**Adjustment of biaxial strain in its plane to reach the required mean nearest-neighbour distance of TlI (single layer)**

This memo records a search for the biaxial strain in its plane at which TlI (single layer) has a mean nearest-neighbour distance of 3.2498 Å, within 0.0030 Å, using r2SCAN+rVV10 in VASP 6.6.1. The set of permitted settings is 0, +1.5, +3 and +6 %. Runs outside this set are not possible.

The search starts at 0 %, which gives 3.2782 Å. First run at an extreme setting: value too high. Remaining settings are all on one side. Next run: +3 %, result 3.2480 Å. The result meets the target of 3.2498 Å within tolerance. The search ends after two runs.